Which of 12 crystals that contain phosphorus has a band gap of 1.5 eV, to within 0.1 eV? We calculate the band gap for one candidate at a time, using rSCAN in GPAW.

We begin with the mean atomic mass, already known for each candidate and collected in the table.

| candidate | structure | mean atomic mass (u) |
|---|---|---|
| AlInAsP | Pmm2 | 61.9 |
| AgPO3 | R3m | 37.4 |
| Mg3AsP | Cmme | 35.8 |
| Al3As2P | Cmc2_1 | 43.6 |
| Cd2Cu2AsP | P-6m2 | 76.3 |
| Al3P2N | P3m1 | 26.2 |
| InBSbP | P3m1 | 69.6 |
| GaP | WC type | 50.3 |
| Ga4P3N | Cm | 48.2 |
| GaP | NiAs type | 50.3 |
| B3AsP2 | P3m1 | 28.2 |
| TaNbAsP | Imm2 | 94.9 |

For crystals that contain phosphorus, earlier results indicate that mean atomic mass and band gap mostly run against each other. A higher mean atomic mass tends to mean a smaller value of band gap, and we let this steer the search. Beginning with AgPO3, we find 1.7 eV. This is too high, so we turn to a crystal with a higher mean atomic mass: Al3As2P, whose mean atomic mass is 43.6 u. It gives 2.2 eV. With Al3As2P the value moved the wrong way, which shows that the mean atomic mass is not the only thing that matters. We carry on. We are above the target and therefore move to a higher mean atomic mass. For AlInAsP, at 61.9 u, we find 1.5 eV. This crystal is therefore the one we were looking for.